### Screening crystals that contain cadmium for a chosen minimum direct gap

Which of these 15 crystals that contain cadmium has a minimum direct gap of 0.577 eV? We accept anything within 0.100 eV and check candidates one by one with LDA calculations in VASP. The crystal structures were relaxed beforehand with PBEsol, and these calculations start from those structures.

To guide the choice we have the mean atomic mass for all candidates, as listed here.

| candidate | structure | mean atomic mass (u) |
|---|---|---|
| Cd4Te3Se | Pmm2 | 113.93 |
| SrCdF4 | R-3m | 46.00 |
| Cd5Te4Se | I-4 | 115.14 |
| Cd4HgTe5 | I-4 | 128.82 |
| Cd5Te4Se | R3m | 115.14 |
| Cd2GeSnO6 | R3 | 51.22 |
| ZnCdSeS | R3m | 72.21 |
| TiCd2SiO6 | Fm-3m | 39.68 |
| Cd4Te3Se | Cm | 113.93 |
| BaCdAsF | P4/nmm | 85.92 |
| CdCN2 | I-42d | 38.11 |
| LiCd5O3F5 | R3m | 50.86 |
| Li2CdSnS4 | Pmn2_1 | 46.66 |
| Cd4GeS6 | Cc | 64.97 |
| Cd4Te3Se | Pm | 113.93 |

Earlier results give a useful rule for crystals that contain cadmium: where the mean atomic mass is higher, the minimum direct gap is mostly smaller. We let this guide the choice.

The first candidate is SrCdF4, which gives 4.370 eV.

The result exceeds the target. The next choice, Cd4HgTe5, has a higher mean atomic mass of 128.82 u and gives 0.245 eV.

As the result falls short of the target, Cd5Te4Se (I-4), with a lower mean atomic mass of 115.14 u, is calculated next and gives 0.495 eV.

This is the crystal we were looking for, so the search ends here.